The biaxial strain in the (001) plane is varied until the calculated density of AgRu5WMo (Amm2) comes within 0.020 g/cm³ of 12.762 g/cm³. All runs use PBEsol in VASP. No settings other than 0, +0.8, +1.6 and +2.4 % are accessible to calculation.

The initial run is made at 0 % and gives 13.137 g/cm³. At this stage the result was too high. It is known that stretching a crystal usually lowers its density. Accordingly, the search moved to +0.8 %, where the calculated value was 13.013 g/cm³. The straight line through the two most recent points crosses the target at about +2.42 %. A run at +2.4 %, the nearest available setting, gives 12.761 g/cm³. As this is within the tolerance of the target value, no further runs were made. The search required three runs.